We look for a crystal among 11 crystals of space group Cmmm that contain silicon with a linear thermal expansion coefficient at 300 K of 12.50 ×10⁻⁶/K, to within 0.30 ×10⁻⁶/K. Each candidate is calculated separately, using PET-OMAD-S in UPET 0.3.1.

Earlier calculations have already provided the shear modulus of these candidates. They are listed here.

| candidate | shear modulus (GPa) |
|---|---|
| ScHfCo4Si4 | 99.01 |
| Si2GeSnO8 | 142.93 |
| ScZrCo4Si4 | 100.27 |
| Si2SnPbO8 | 105.32 |
| SrLaCu4Si4 | 62.80 |
| ScZrNi4Si4 | 64.34 |
| ZrHfNi4Si4 | 65.17 |
| ZrHfCo4Si4 | 104.81 |
| HfSi2SnO8 | 131.14 |
| SrCaCu4Si4 | 59.82 |
| TiSi3O8 | 172.72 |

Earlier results for crystals of space group Cmmm that contain silicon show that those with a higher shear modulus mostly have a smaller linear thermal expansion coefficient at 300 K. This guides which candidate to try next.

The first candidate is ScZrNi4Si4, and its linear thermal expansion coefficient at 300 K comes out as 10.41 ×10⁻⁶/K. The target lies above this result, so the search continues with SrCaCu4Si4, which has a lower shear modulus of 59.82 GPa. It yields 12.52 ×10⁻⁶/K. This crystal therefore meets the target of 12.50 ×10⁻⁶/K, and the search is complete after two runs.